Sought here is the pressure that gives Cs2CuSbF6 (P4/mmm) a lattice parameter c of 8.573 Å within 0.080 Å. The values come from AM05 in SIESTA. Runs are possible only at 0, 2.5, 5 and 10 GPa.

The search begins at 0 GPa, with a result of 10.159 Å.

So far the result is too high. Because pressure usually shortens the lattice parameters, the search turns to 5 GPa. The run there gives 8.815 Å.

Still short of the target, so the search continues to 10 GPa: 8.529 Å.

This falls within the tolerance, so the search for 8.573 Å ends with three runs.

For exactly 8.573 Å, interpolation gives about 9.23 GPa.